Aim: among 11 crystals of space group P4/nmm that contain oxygen, find one with a lattice parameter a of 3.7909 Å, within 0.0100 Å. Candidates are calculated one by one with r2SCAN+D3(BJ) in the unnamed plane-wave code.

Already known for all candidates is the mean atomic mass:

| candidate | mean atomic mass (u) |
|---|---|
| ZnCuSn2O4 | 53.8 |
| LaBiS2O | 85.6 |
| YBiS2O | 75.6 |
| ZnHgSn2O4 | 70.9 |
| LuBiS2O | 92.8 |
| Bi2S2O | 99.6 |
| CaGaO | 41.9 |
| ZrSO | 46.4 |
| ZnCdSn2O4 | 59.9 |
| ScBiS2O | 66.8 |
| MgZnSn2O4 | 48.9 |

Since a higher mean atomic mass has mostly meant a larger lattice parameter a for crystals of space group P4/nmm that contain oxygen in earlier results, the next candidate is picked by its mean atomic mass.

1. MgZnSn2O4 comes first. Its lattice parameter a is 3.8459 Å.
2. The result is too high. Next comes CaGaO, whose mean atomic mass is lower (41.9 u). It gives 3.3547 Å.
3. From the last two results, a straight line points to a mean atomic mass near 48.1 u. ZrSO is nearest among those left, with 46.4 u, and gives 3.5871 Å.

Outcome: none. By the search rule and the results so far, the mean atomic mass should lie between 46.4 u and 48.9 u. No remaining candidate has a mean atomic mass in that interval. The nearest value came from MgZnSn2O4 (3.8459 Å).